### Worked solution: a target defect formation energy among cadmium vacancies

Question: which of these 13 cadmium vacancies reaches a defect formation energy of 2.757 eV, within 0.200 eV? I answer it by calculating candidates one by one with PBE in VASP 6.6.1. Earlier calculations give the outward shift of the neighbours of each candidate, as listed below.

```
candidate   crystal structure                                               defect  mean outward shift of neighbours (Å)
MgZn2Cd3S6                 Cm           Cd vacancy (site 3 of 3), cell of 23 atoms                                −0.040
MgCdS2                   P3m1                         Cd vacancy, cell of 35 atoms                                −0.028
In2CdS4                spinel                         Cd vacancy, cell of 27 atoms                                −0.002
Cd2HgCl6                    –                  Cd vacancy, sheet, cell of 26 atoms                                 0.269
Zn2CdS3                    R3           Cd vacancy (site 1 of 2), cell of 23 atoms                                −0.122
Cd3SeS2                  P3m1  Cd vacancy (next to 1 S and 3 Se), cell of 23 atoms                                −0.154
Al2CdSe4               spinel                         Cd vacancy, cell of 27 atoms                                −0.051
NaCd3                   Fm-3m          Cd vacancy (next to 8 Cd), cell of 31 atoms                                −0.175
Mg5Cd                    C2/m                         Cd vacancy, cell of 35 atoms                                −0.022
MgZn3Cd2O6               P3m1           Cd vacancy (site 2 of 2), cell of 35 atoms                                 0.083
ZnCd5Se5S                P3m1           Cd vacancy (site 3 of 5), cell of 35 atoms                                −0.216
Cd2Sn3O8                 C2/m                         Cd vacancy, cell of 25 atoms                                 0.112
Cd6Se5S                  P3m1           Cd vacancy (site 5 of 6), cell of 35 atoms                                −0.123
```

I choose using a trend from earlier results for cadmium vacancies: where the outward shift of the neighbours is larger, the defect formation energy is mostly higher as well.

I start with the Cd vacancy in Cd2HgCl6, whose defect formation energy comes out as 5.042 eV. The result is above the target. Next I try the Cd vacancy in MgZn3Cd2O6, whose outward shift of the neighbours is smaller (0.083 Å), and obtain 4.456 eV. To bring the value down I need a smaller outward shift of the neighbours, so I calculate the Cd vacancy in Al2CdSe4 (−0.051 Å) and find 2.741 eV. This is the crystal I was looking for, found after three runs.